**A target Debye temperature among elemental crystals**

Among 12 elemental crystals, which one has a Debye temperature of 321 K? The tolerance is 20 K. Candidates are calculated one after another with PET-OMAD-S in UPET. The candidates and their volumes per atom, known from earlier calculations, are shown in the table below.

```
candidate  structure  volume per atom (Å³)
Rh               fcc                 13.48
Na               hcp                 36.42
Ge             Pm-3m                 18.86
Rh               hcp                 13.47
Fe               fcc                  9.86
Ca            I4/mmm                 40.50
Ba               hcp                 58.33
Be               hcp                  7.82
As             Pm-3m                 19.55
Nb             Fd-3m                 18.25
Sr              C2/m                 52.07
Ba               bcc                 58.14
```

Within elemental crystals, the volumes per atom and Debye temperatures from earlier results mostly move in opposite directions. A larger volume per atom thus points to a lower Debye temperature. This guides which candidate is tried next. First, Rh (hcp) is calculated. The result is 454 K. The target is lower than this result. A candidate with a larger volume per atom is therefore chosen. As, at 19.55 Å³, gives 325 K. This matches the target of 321 K within the tolerance. It is the crystal that was sought.